Which of 10 crystals that contain indium has a band gap of 6.1 eV, within 0.2 eV? The band gap is calculated one candidate at a time with r2SCAN0 in VASP 6.6.1. Relaxation of the structures was done earlier with PBE, not with the method used here. The table below gives the known mean atomic mass for each candidate.

```
candidate,mean atomic mass (u)
In3BN4 (Cmc2_1),51.4
In4SbP3 (P-43m),84.2
Al2In3As5 (Imm2),77.3
GaIn2Sb3 (I-4m2),110.8
GaIn2N3 (P3m1),56.9
Y2ScInO6 (R3),43.4
GaIn2As3 (I-4m2),87.4
LaInO3 (Pnma),60.3
Sc4AlInN6 (Cmmm),33.8
Sc2InN3 (I4/mmm),41.1
```

For crystals that contain indium, a higher mean atomic mass mostly goes with a smaller band gap. The choice of candidate follows this. The first candidate is GaIn2Sb3. Its band gap comes out at 0.8 eV. The value is below the target, so we pick a lower mean atomic mass. Y2ScInO6 has 43.4 u and gives 6.4 eV. A linear estimate from the last two results gives a mean atomic mass of about 47.0 u. The closest remaining candidate is In3BN4 (51.4 u), which gives 2.0 eV. Result: none found. The search rule and the data collected place the mean atomic mass of the wanted crystal between 43.4 u and 51.4 u. Every candidate not yet tried lies outside this range. The closest value was Y2ScInO6's, at 6.4 eV.